Target: a band gap of 0.94 eV, within 0.08 eV, for one of 8 crystals of space group Pm. Calculations are done one at a time with r2SCAN in VASP. The mean atomic mass, already known, is listed for each candidate:

```json
[
  {"candidate": "Al3InO6", "mean atomic mass (u)": 29},
  {"candidate": "InCu3Ag2Sn2", "mean atomic mass (u)": 95},
  {"candidate": "Si2Sn", "mean atomic mass (u)": 58},
  {"candidate": "Nb7NiSi8", "mean atomic mass (u)": 58},
  {"candidate": "Ga4SbAsP2", "mean atomic mass (u)": 67},
  {"candidate": "MgCd3S4", "mean atomic mass (u)": 61},
  {"candidate": "Ta2WMoCN", "mean atomic mass (u)": 111},
  {"candidate": "Ta4NbMo3C4", "mean atomic mass (u)": 96}
]
```

Guide for the choice: in earlier results for crystals of space group Pm, a higher mean atomic mass mostly comes with a smaller band gap. First candidate: MgCd3S4, with a band gap of 2.08 eV. The result is above target. Next comes InCu3Ag2Sn2, whose mean atomic mass is higher at 95 u, and it gives 0.00 eV. The result is below target. Next comes Ga4SbAsP2, whose mean atomic mass is lower at 67 u, and it gives 0.60 eV. Search ends without a match. From the results so far and the rule guiding the search, the wanted crystal should have a mean atomic mass between 61 u and 67 u, but none of the untried candidates falls in that range. Closest result: Ga4SbAsP2, with 0.60 eV. Total: three runs.